Matching a wanted lattice parameter a within a set of crystals of space group P2_1/c that contain platinum

Which of 10 crystals of space group P2_1/c that contain platinum has a lattice parameter a of 6.381 Å, within 0.040 Å? The lattice parameter a is calculated for one candidate at a time, with PBEsol in VASP.

All candidates have a known mean atomic mass. The table gives these values.

```
candidate  mean atomic mass (u)
PdPtSe2S2                    87
PtI2                        150
HgPtO2                      107
Pt5Se4                      143
Pt5S4                       123
PdPtAs4                     100
Pt5Te4                      165
PdPtTe4                     135
Al9Pt2                       58
NiPtAs4                      92
```

We choose candidates using a trend in earlier results for crystals of space group P2_1/c that contain platinum. In these, the lattice parameter a is mostly larger when the mean atomic mass is higher.

The first candidate is Pt5Se4. Its lattice parameter a comes out at 6.574 Å. The result is above the target. The next choice is PdPtTe4, with a lower mean atomic mass of 135 u. It gives 6.598 Å. For PdPtTe4, the value moved away from the target. The rule of thumb fails here, and the mean atomic mass alone does not decide the result. The search continues. Since the value is too high, we move to a lower mean atomic mass. The candidate is Pt5S4 (123 u), which gives 6.396 Å. The value fits the target within the tolerance. The search ends after three runs.